For AlP (zinc blende), the strain along [001] under uniaxial stress is varied until the uniaxial stress reaches -0.7 GPa within 0.1 GPa, with each run calculated by GFN1-xTB in tblite. The choice is limited to -2, -1, +1 and +2 %, because runs were possible only at these settings.

Starting at +1 % gives a value of 0.7 GPa. Up to this point the value was too high. It is known that more stretching needs more tensile stress, so the search moved to -1 % and obtained -0.7 GPa. This is within the tolerance, so the search ended after two runs.